Target: a band gap of 2.281 eV for GaAlAs2 (R3m), within 0.009 eV. The setting varied is pressure, and the band gap is calculated with PBE0@PBE using GPAW 26.7.0. Before these calculations, all structures were relaxed using r2SCAN. Runs are available only at 0, 0.5, 1, 1.5 and 2 GPa.

First, at 0 GPa: 2.237 eV.

Run one was made at the end of the range and returned too low a value. That leaves settings on one side only. 0.5 GPa comes next and gives 2.284 eV.

Since this is within tolerance, the search ends after two runs.